The aim is to find, among 9 crystals of two elements, a crystal whose Debye temperature is 247.4 K to within 10.0 K. Candidates were calculated one after another using PBEsol in the unnamed code. The mean nearest-neighbour distance of each candidate is known from earlier calculations and is listed in the table below.

| candidate | structure | mean nearest-neighbour distance (Å) |
|---|---|---|
| Fe5B2 | C2/c | 2.04 |
| TaNb2 | cubic Laves | 2.83 |
| SiGe | C2/m | 2.37 |
| Ta2Re3 | R-3m | 2.72 |
| Lu5Sn3 | P6_3/mcm | 3.01 |
| ScS | NiAs type | 2.59 |
| WP | WC type | 2.45 |
| CaI2 | Pnnm | 3.09 |
| Ti3Mo2 | R-3m | 2.63 |

Within crystals of two elements, the mean nearest-neighbour distance and the Debye temperature have mostly moved in opposite directions in earlier results, those with a larger mean nearest-neighbour distance having a lower Debye temperature. The next candidate is chosen accordingly.

1. The value obtained for CaI2, the starting candidate, is 140.9 K.
2. The value lies below the target. Ta2Re3, whose mean nearest-neighbour distance is smaller at 2.72 Å, is therefore calculated next and gives 370.0 K.
3. To lower the result, a candidate with a larger mean nearest-neighbour distance is needed. Lu5Sn3, at 3.01 Å, gives 252.6 K.

This is the crystal that was looked for, and the search concludes after three runs.